Strain along [100] under uniaxial stress needed for a given transverse strain in VO2 (rutile)

Search over strain along [100] under uniaxial stress for VO2 (rutile). Target transverse strain: -0.818 % ± 0.080 %. Method PBEsol, program Quantum ESPRESSO. The available settings are -2, -1, +1 and +2 %, and no others can be run.

Starting at +1 %: -0.402 %.
As a crystal that is stretched in one direction usually shrinks across it, a value that is too high calls for a step toward +2 %. That run gives -0.813 %.
This result is close enough to -0.818 %, and the search ends.